This protocol describes a search for the pressure at which the lattice parameter c of ZrZnAl2N4 (Pm) equals 5.5022 Å within 0.0060 Å. All runs use MACE-MPA-0 in MACE. In this protocol, the allowed settings are fixed to 0, 3, 6 and 9 GPa. Intermediate settings cannot be run.

We start at 6 GPa and obtain 5.4643 Å.

Known from physics: pressure usually shortens the lattice parameters. With the current value too low, the search moves to 3 GPa and obtains 5.5013 Å.

This lies within the tolerance around the target of 5.5022 Å, so the search ends after two runs.